Determination of the strain along [010] under uniaxial stress that sets the uniaxial stress of TaW2Mo (P2/m)

The aim is to find the strain along [010] under uniaxial stress at which TaW2Mo (P2/m) has a uniaxial stress of 3.050 GPa, within 0.700 GPa. The uniaxial stress is calculated with EAM in LAMMPS 22 Jul 2025. Only the settings -2, -1, +1 and +2 % are accessible to the calculations.

A first calculation at -2 % gives -6.582 GPa. So far the result is too low. It is known that more stretching needs more tensile stress. The next setting is therefore +1 %, and it yields 3.269 GPa. The result matches 3.050 GPa within the tolerance. The search ends here.